Take TiO2 (I4_1/amd). We change its thickness of a film with (101) faces until the band gap is 2.954 eV, within 0.040 eV. The calculations are r2SCAN, done in the unnamed plane-wave code. There are runs at 3.5, 7, 10.5 and 14 Å. Those are the only settings we can use.

At 3.5 Å, the first run gives 3.512 eV. With the extreme setting yielding an excessive value in the first run, the remaining candidates all lie on a single side. The subsequent calculation at 7 Å returns 3.226 eV. Still short of the target, though moving the right way. At 10.5 Å we get 2.928 eV. That is close enough to the target. The search took three runs.